The aim is to find which of 14 crystals that contain antimony has a Debye temperature of 315 K, within 5 K. The Debye temperature is calculated with MACE-MPA-0 in MACE 0.3.16, one candidate at a time. The table lists the known mean atomic mass of every candidate.

```
candidate    structure  mean atomic mass (u)
In3SbAsP            Pm                 95.35
Al3InSbAs3          Cm                 67.79
In4Sb3As         P-43m                112.44
BiSb3Te4Se2         Cm                124.26
LiSn2SbO6           R3                 46.21
In3Pd8Sb         P-6m2                109.80
Al2In5Sb7          R3m                105.74
Al2Ga3InSb6       P3m1                 92.38
InNi2AgSb         P3m1                 92.37
Zn2SiGeSb4          Pc                 89.81
In4SbP3          I-42m                 84.25
ScGaInSb3         I4mm                 99.13
Al8Sb4As3P          C2                 59.91
LaRu2SbO6           R3                 55.88
```

The choice is guided by earlier results for crystals that contain antimony: where the mean atomic mass is higher, the Debye temperature is mostly lower.

The search begins with In3SbAsP, at 207 K. The result is too low. Next is LaRu2SbO6, whose mean atomic mass is lower (55.88 u), giving 315 K. This crystal satisfies the target within tolerance and is the one sought.